Runs with PET-OMat-S in UPET are made on 16 crystals that contain cobalt, one candidate at a time, to find one with an elastic constant C11 of 162 GPa to within 8 GPa.

The volume per atom of each candidate is known from earlier calculations:

```json
[
  {"candidate": "MnCo6Ni5", "structure": "P3m1", "volume per atom (Å³)": 10.786},
  {"candidate": "Al3CoCu", "structure": "I4mm", "volume per atom (Å³)": 13.331},
  {"candidate": "Al6CoPt", "structure": "P-6m2", "volume per atom (Å³)": 15.332},
  {"candidate": "CdCo2O3", "structure": "I-4m2", "volume per atom (Å³)": 13.689},
  {"candidate": "HfCo3C", "structure": "Pm-3m", "volume per atom (Å³)": 11.232},
  {"candidate": "Ca2CoWO6", "structure": "Fm-3m", "volume per atom (Å³)": 12.373},
  {"candidate": "Co2NiGe", "structure": "Heusler", "volume per atom (Å³)": 11.358},
  {"candidate": "MnCoNi3Pd3", "structure": "P4mm", "volume per atom (Å³)": 12.941},
  {"candidate": "TiAl2Co3", "structure": "P-3m1", "volume per atom (Å³)": 12.078},
  {"candidate": "Mn2Fe9Co", "structure": "P-6m2", "volume per atom (Å³)": 10.246},
  {"candidate": "TaVCo2", "structure": "P4/mmm", "volume per atom (Å³)": 13.074},
  {"candidate": "CoNi6Pt", "structure": "R-3m", "volume per atom (Å³)": 11.573},
  {"candidate": "CoCu4", "structure": "R-3m", "volume per atom (Å³)": 11.593},
  {"candidate": "MnFe3Co10", "structure": "P3m1", "volume per atom (Å³)": 10.733},
  {"candidate": "La2Co2I", "structure": "P-6m2", "volume per atom (Å³)": 25.662},
  {"candidate": "Mn3CoSi4", "structure": "R3", "volume per atom (Å³)": 11.372}
]
```

The choice is steered by earlier results for crystals that contain cobalt, in which volume per atom and elastic constant C11 mostly move in opposite directions, a larger volume per atom going with a lower elastic constant C11.

The calculation for Co2NiGe, the first candidate, gives 188 GPa.

Too high. Moving to a larger volume per atom, we try Ca2CoWO6 (12.373 Å³), which gives 247 GPa.

With Ca2CoWO6 the value moved away from the target rather than towards it, which shows that volume per atom is not the whole story. The search continues. Since that is too high, CdCo2O3 is run next for its larger volume per atom (13.689 Å³). It gives 170 GPa.

This crystal is the one sought, and the search ends.